# The minimum direct gap of Zn2PCl (P3m1) as a function of the biaxial strain in the (0001) plane

The question is at which biaxial strain in the (0001) plane the minimum direct gap of Zn2PCl (P3m1) reaches 0.47 eV, to within 0.01 eV. Calculations with VASP 6.6.1 at the HSE06 level are used to answer it. Before these calculations, the structures were relaxed using PBE+D3(BJ). Calculations are, however, available only at 0, +1, +2 and +3 %, so the answer must be drawn from these settings alone.

A first calculation at 0 % produces 0.44 eV.
At the extreme setting tried first, the value came out too low. This leaves only the settings on one side of it, and of these +2 % is the next to be tried, yielding 0.50 eV.
A linear estimate from the last two points places the target near +1.0 %, so the next run is at +1 %, the closest setting available. It gives 0.47 eV.
The result lies within the tolerance, so no further runs are needed.